The question: at which biaxial strain in the (0001) plane does the density of AlBN2 (P3m1) reach 3.03 g/cm³, within 0.01 g/cm³? We answer it with PW91 calculations in SIESTA 5.4.2. The setting is limited to a fixed set. It can take 0, +1.5, +3 and +4.5 %, and nothing in between.

We start at 0 %. The result is 3.26 g/cm³. We try +1.5 % next, because the value is too high and stretching a crystal usually lowers its density. The run gives 3.18 g/cm³. Draw a straight line through the last two points. It hits the target near +4.3 %. The next run is at +4.5 % and gives 3.03 g/cm³. That is close enough to 3.03 g/cm³. We stop here.

The table lists all runs described above, in the order they were made.

```
strain (%)  density (g/cm³)
0                      3.26
1.5                    3.18
4.5                    3.03
```